## Finding the biaxial strain in the (111) plane that gives CsI (rock salt) the wanted band gap

Here's the question: at which biaxial strain in the (111) plane does the band gap of CsI (rock salt) reach 3.849 eV, to within 0.005 eV? We answer it with PBEsol calculations in Quantum ESPRESSO 7.5. The runs available to us cover 0, +1, +2 and +3 %, and nothing in between.

At 0 %, the first calculation comes out at 3.915 eV. Look at where we started: an end of the range, and the value was already too high. Only one direction is left, so we go to +1 %, which gives 3.882 eV. A straight line through the last two runs hits the target at about +2.0 %. The nearest available setting is +2 %, and there we get 3.846 eV. That is within the tolerance, so we stop.